Identification of a crystal with a specified elastic constant C33 among crystals that contain aluminium

Among 11 crystals that contain aluminium, a crystal with an elastic constant C33 of 118 GPa (tolerance 8 GPa) was sought. Each candidate was calculated in turn with MACE-MPA-0+D3(BJ) in MACE.

The formation energy of each candidate was already known from earlier calculations and is listed below.

| candidate | structure | formation energy (eV/atom) |
|---|---|---|
| Al2AsP | R3m | -0.50 |
| AlGaSe3 | R32 | -0.63 |
| LuAl3O6 | R3 | -3.36 |
| Al4SbAsP2 | P-42m | -0.37 |
| BaZrAl2O6 | P4/mmm | -3.07 |
| LaAl2GaO6 | R3 | -2.97 |
| Al5As3P2 | R3m | -0.48 |
| ScAlSe3 | P3m1 | -1.27 |
| Al6GaP7 | R3m | -0.56 |
| BaHfAl2O6 | P4/mmm | -3.08 |
| Al2GaInO6 | P-6m2 | -2.21 |

The candidates were ordered using a trend found in earlier results for crystals that contain aluminium: those with a higher formation energy mostly had a lower elastic constant C33. Al6GaP7 was calculated first. Its elastic constant C33 came out at 180 GPa. Since the value exceeded the target, Al4SbAsP2 was chosen for its higher formation energy of -0.37 eV/atom. The result was 123 GPa. The target of 118 GPa was met by Al4SbAsP2, at 123 GPa, after two runs.